To find the share of S replaced by Se that brings the volume per atom of HgS (Pnma) to 24.78 Å³ (tolerance 0.10 Å³), we ran a series of r2SCAN+D3(BJ) calculations in VASP 6.6.1. Only the settings 0, 25, 50, 75 and 100 % are accessible in the present set of runs.

The first run, at 75 %, gives 26.79 Å³.

To establish a direction after this too-high value, we calculated at 50 %, obtaining 26.09 Å³.

At 0 %, the setting closest to the linear estimate of 3 %, the result is 24.72 Å³.

Since this result is within the tolerance, no further runs were needed. In total, the search took three runs.